Si11Ge3 (Imm2): mean nearest-neighbour distance against strain along [100] under uniaxial stress

The strain along [100] under uniaxial stress giving Si11Ge3 (Imm2) a mean nearest-neighbour distance of 2.3741 Å (within 0.0008 Å) is sought. Each run uses r2SCAN in VASP. Runs are available only at -1.5, 0, +1.5 and +3 %.

At 0 %: 2.3704 Å. Value so far is too low. Since stretching a crystal usually moves its atoms apart, the next setting is +3 %, which gives 2.3764 Å. Estimate by straight line: +1.8 %. Next run at +1.5 %: 2.3738 Å. The result is close enough to 2.3741 Å. Search ends.